The question is which share of Cd replaced by Zn gives CdTe (zinc blende) an entropy at 298 K of 40.71 J/(K·mol of atoms), to within 0.30 J/(K·mol of atoms). I answered it with PBEsol calculations in VASP. Runs are only available at 0, 25, 50, 75 and 100 %.

A first run at 25 % gives 45.85 J/(K·mol of atoms).

Too high, but one run can't show which way to move. A second run at 0 %: 47.44 J/(K·mol of atoms).

That made it worse, so the next run is at 50 % on the other side, giving 44.27 J/(K·mol of atoms).

Correct direction, too small a step. Next run at 75 %: 42.62 J/(K·mol of atoms).

Right direction, but not far enough, so next is 100 %: 40.90 J/(K·mol of atoms).

This is within the tolerance, and the search is done.